**Which biaxial strain in the (0001) plane puts the in-plane stress of WMoSe3S (P3m1) where I want it**

Using PET-OMat-S+D3(BJ) in UPET, I vary the biaxial strain in the (0001) plane until the in-plane stress of WMoSe3S (P3m1) is 3.502 GPa to within 0.700 GPa. Runs are possible at -3, -1.5, +1.5 and +3 % and at no other setting.

I started at +3 % and got 6.413 GPa. Result is too high. From physics, more stretching needs more tensile stress. Next I ran -1.5 %, and it gave -3.562 GPa. The last two runs, joined by a straight line, point to about +1.7 %. The closest I can take is +1.5 %, which gives 3.361 GPa. Good enough: the result is within tolerance, and I made three runs in total.